Of 13 films that contain zirconium, we looked for one with an ionisation energy of 7.777 eV to within 0.100 eV, calculating the ionisation energy with PBEsol in GPAW 26.7.0 for one candidate at a time. Earlier calculations had given the band gap for every candidate, as listed below.

| candidate | crystal structure | film | band gap (eV) |
|---|---|---|---|
| ZrCdN2(10-10) | R-3m | 3.8 Å | 0.2 |
| ZrSiO4(110) | I4_1/amd | 9.4 Å | 4.3 |
| BaCaZr2O6(100) | Imm2 | 8.8 Å | 3.5 |
| ZrSe2(100) | Pca2_1 | 10.0 Å | 0.8 |
| ZrGeSeO3(001) | – | 10 Å, Se at the surface | 0.3 |
| ZrTiO4(100) | Pmn2_1 | 3.9 Å | 4.2 |
| ZrHfO4(010) | Pc | 15.7 Å | 3.7 |
| Zr3S2O4(001) | – | 8 Å, S at the surface | 1.4 |
| ZrHfS4(010) | P2_1/c | 6.3 Å | 2.2 |
| MgZr2O5(001) | Cmcm | 15.6 Å | 3.9 |
| Zr3Sn2O10(100) | – | 9 Å, Sn at the surface | 0.5 |
| ZrTiS4(010) | P2_1/m | 3.7 Å | 1.4 |
| ZrSO(001) | P2_13 | 11.4 Å | 1.9 |

In earlier results for films that contain zirconium, the ionisation energy was mostly higher when the band gap was larger. The candidates were chosen with this in mind.

The ionisation energy of BaCaZr2O6(100), the first candidate, was 5.940 eV. Too low: the next choice was ZrTiO4(100), whose band gap was larger at 4.2 eV. The result was 7.614 eV. The linear estimate pointed to a band gap of about 4.3 eV. Among the remaining candidates, ZrSiO4(110) was nearest with 4.3 eV, and it gave 7.836 eV. It met the target of 7.777 eV, so no further crystals were examined.